Searching crystals of space group R-3c for a crystal with the formation energy I need

Among 11 crystals of space group R-3c, I looked for one with a formation energy of -2.66 eV/atom (within 0.10 eV/atom), calculating the candidates one after another with PBEsol in VASP. For each candidate, the volume per atom is known from previous calculations and is shown below.

```
candidate  volume per atom (Å³)
HfHgO3                     12.9
HgPbO3                     14.1
LuGaO3                     10.7
Cs6Br4O                    41.6
LiTaSe3                    22.0
FeSe3C                     16.0
Hf3O                       16.7
Mn2FeTe3                   19.0
SrSnO3                     13.3
TeO3                       11.7
LaInO3                     13.9
```

The choice of candidates is guided by earlier results for crystals of space group R-3c, in which a larger volume per atom has mostly gone together with a higher formation energy.

The first candidate is Cs6Br4O, and its formation energy comes out at -1.70 eV/atom.

The result is too high, so a crystal whose volume per atom is smaller comes next. That is LiTaSe3 (22.0 Å³), which gives -0.71 eV/atom.

For LiTaSe3 the value went the wrong way despite the rule of thumb, which shows that the volume per atom alone does not decide the outcome. Even so, the search goes on. As the result lies above the target, the search continues with LuGaO3, where the volume per atom is smaller at 10.7 Å³, and obtains -2.70 eV/atom.

This is the one we were after, which ends the search after three runs.